So, for SiGe (wurtzite): which biaxial strain in the (0001) plane brings its volume per atom to 22.62 Å³, to within 0.07 Å³? We'll work it out with r2SCAN, using VASP 6.6.1. The runs are limited to 0, +1.2, +2.4 and +3.6 %, with nothing in between.

Our first run is at 0 %, and it comes out at 21.28 Å³.

So far the result is too low. The physics helps here: stretching a crystal usually gives it more volume. Following that, we pick +1.2 %, which comes out at 21.73 Å³.

If you draw a straight line through the last two points, it reaches the target near +3.6 %. So we go to +3.6 %, the closest available, and get 22.66 Å³.

That lands inside the tolerance around the target of 22.62 Å³, so we stop.